We want to find the pressure at which Al8Sn3C3 (C2/m) has a lattice parameter c of 7.0544 Å, to within 0.0100 Å, using PBE in SIESTA. The settings open to us are 0, 2.5, 5 and 7.5 GPa, and no runs are possible in between.

Starting from 0 GPa, the result is 7.1956 Å.

Our current value is too high. Physics points the way here: pressure usually shortens the lattice parameters. Following that, we moved to 5 GPa and obtained 7.0505 Å.

This meets the tolerance, and the search is finished.